This section finds the biaxial strain in the (11-20) plane giving Lu2YScO6 (R3) an in-plane stress of -1.251 GPa, within 0.200 GPa, using PET-OMat-S calculations in UPET. The data set contains runs at -1, -0.5, +0.5 and +1 % and at no other settings.

The first run, at +1 %, gives 2.304 GPa. Value so far: too high. Physically, more stretching needs more tensile stress. The search therefore moves to +0.5 %, with the result 1.153 GPa. The last two runs, joined by a straight line, give an estimate of -0.54 %. At -0.5 %, the nearest setting available, the result is -1.143 GPa. That lies within the tolerance, so no further runs are made.